Matching a set value of effective hole mass in a screen of crystals of space group C2

Among 13 crystals of space group C2, one with an effective hole mass of 3.7 mₑ, within 0.1 mₑ, was sought. The effective hole mass was calculated for one candidate at a time with VASP at the PBEsol level. The candidates are listed below together with their minimum direct gap, taken from earlier calculations.

```
candidate      minimum direct gap (eV)
Nb2ZnCdSe7                         0.4
Zr3Si3N8                           1.5
Al8Ga2Sb5AsP4                      0.7
Si5SnC6                            1.4
Al3InHg2Se8                        1.2
Y4N3F3                             1.9
Al3In2As5                          0.9
MgAl2Se2S2                         2.9
HfSi2O6                            5.3
WSnO5                              2.4
Al2GaIn2Sb5                        0.4
ZnAlInTe2S2                        0.9
LiV2BiO7                           2.4
```

In earlier results for crystals of space group C2, candidates with a larger minimum direct gap mostly showed a larger effective hole mass as well. The search is directed accordingly. For Y4N3F3, calculated first, the result was 2.3 mₑ. Since the last result was too low, a candidate with a larger minimum direct gap was taken. For MgAl2Se2S2 (2.9 eV), 1.2 mₑ was obtained. The result for MgAl2Se2S2 moved away from the target, contrary to the rule of thumb. The minimum direct gap is therefore not the only factor, and the search was continued. Since the last result was too low, a candidate with a larger minimum direct gap was taken. For HfSi2O6 (5.3 eV), 3.7 mₑ was obtained. This crystal meets the tolerance and is recorded as the result of the search, which required three runs.